Biaxial strain in the (100) plane and the strain normal to the plane of GaCuW2O8 (C2/c)

For GaCuW2O8 (C2/c), which biaxial strain in the (100) plane gives a strain normal to the plane of −1.9 %, within 0.2 %? Each run is an r2SCAN calculation in VASP. The calculations can be done at -2, -1, +1 and +2 % and at no other setting.

The first run is at +1 %. It gives −1.0 %. Because a crystal that is stretched in a plane usually gets thinner across it and the current value is too high, the next setting to try is +2 %. This yields −1.9 %. That meets the tolerance, and the search stops after two runs.